The question addressed here is which strain along [100] under uniaxial stress brings the mean nearest-neighbour distance of CoNi2Si6 (I4/mmm) to 2.3295 Å, to within 0.0004 Å, and it is answered by a series of PBE calculations with CP2K 2026.2. The setup permits computations at -1, 0, +1 and +2 %, and no further settings are included in the series.

At +1 %, the starting point of the search, the result is 2.3278 Å.

As the current result is too low and stretching a crystal usually moves its atoms apart, the search continues on the side this indicates, with +2 %. That run gives 2.3294 Å.

With 2.3294 Å at +2 %, the target of 2.3295 Å is met, and the search ends after two runs.